Which of 12 crystals of three elements has a longitudinal speed of sound of 4.938 km/s, within 0.070 km/s? To answer this, we run Stillinger-Weber calculations in LAMMPS, one candidate at a time.

Earlier calculations supply the volume per atom for all candidates, and I list them here.

```
candidate  structure  volume per atom (Å³)
Hg2TeS         P-4m2                29.085
Zn3Se2S        I-4m2                21.891
Hg4TeSe3        P3m1                29.465
Cd4TeSe3        Pmm2                29.159
Hg5Te4Se          Cm                32.521
Cd6SeS5         P3m1                25.293
ZnCd4Se5          Cm                26.628
Zn2TeSe       Pmc2_1                25.621
Zn5Te4Se          Cm                27.186
ZnHg5Te6        P31m                32.760
HgCdTe2           Cm                33.840
Cd2TeS         P-4m2                29.128
```

Earlier results for crystals of three elements show that those with a larger volume per atom mostly have a lower longitudinal speed of sound. I use this to guide the choice.

The first candidate is Cd2TeS, and its longitudinal speed of sound is 3.917 km/s. Since the last value is too low, the next candidate is Cd6SeS5, with a smaller volume per atom of 25.293 Å³. We obtain 4.745 km/s. This is below the target, so we pick a crystal with a smaller volume per atom next: Zn3Se2S, with a volume per atom of 21.891 Å³. It gives 4.945 km/s. This matches 4.938 km/s within the tolerance, so the search ends here after three runs.